Share of P replaced by Sb as a control on the volume per atom of Al2Ga4P3N3 (Pm)

For Al2Ga4P3N3 (Pm), we search for the share of P replaced by Sb that yields a volume per atom of 18.39 Å³ within 0.10 Å³, running PBEsol calculations in the unnamed plane-wave code. Only the settings 0, 33.3, 66.7 and 100 % enter the calculations, so the answer must come from among them.

Starting at 66.7 %, we find 18.18 Å³.

This is too low, and a single run does not show which way to go, so a second run follows at 100 %. It gives 18.74 Å³.

Neither 66.7 % nor 100 % brings the result within the tolerance, although the target of 18.39 Å³ lies between their values. The search therefore reports 66.7 % as the closest, with 18.18 Å³, and estimates from a straight line between the two that the target lies at about 79 %.